**Locating the share of W replaced by Nb at which GaW3 (Pm-3n) attains a given formation energy**

This section reports on a search for the share of W replaced by Nb at which GaW3 (Pm-3n) attains a formation energy of −0.10 eV/atom, with a tolerance of 0.01 eV/atom. All runs use PBEsol in VASP. The runs are restricted to 0, 16.7, 50, 83.3 and 100 %, and no other settings are available.

The initial run was made at 0 % and produced 0.03 eV/atom. The first run used the setting at one end of the range, and its value came out too high. That leaves only the settings on one side, so 16.7 % is tried next. It gives −0.04 eV/atom.

As the last step did not go far enough, though in the right direction, the next setting was 50 %. It produced −0.09 eV/atom. This lies within the tolerance of the target, and the search is concluded after three runs.

All of the runs discussed in this section are collected below in chronological order.

```
share replaced (%)  formation energy (eV/atom)
0                                         0.03
16.7                                     −0.04
50                                       −0.09
```